Which of 12 crystals that contain oxygen has a density of 7.10 g/cm³, within 0.10 g/cm³? The density is calculated with r2SCAN+D3(BJ)-ATM in the unnamed plane-wave code, one candidate at a time.

Known values of mean atomic mass for the candidates:

| candidate | structure | mean atomic mass (u) |
|---|---|---|
| KSrCO3F | P-6m2 | 29 |
| ZrTi3O8 | Cm | 30 |
| HfTiO4 | I4_1md | 48 |
| NaLaZr2O6 | Fm-3m | 44 |
| KLiTaNbO6 | R3 | 42 |
| HfTiV2O8 | Imm2 | 38 |
| InBrO | Fddd | 70 |
| CaO | rock salt | 28 |
| Ir3WO8 | Immm | 74 |
| Li2MgZrO4 | I-4m2 | 24 |
| TiGeO4 | I-4m2 | 31 |
| InAgTeO | P3m1 | 92 |

For crystals that contain oxygen, earlier results link a higher mean atomic mass to a higher density in most cases, which guides the choice of candidate.

The search starts with KLiTaNbO6: 5.58 g/cm³.

The value is too low, so HfTiO4 is tried next for its higher mean atomic mass of 48 u. It gives 7.03 g/cm³.

This is the crystal that was looked for, and the search ends.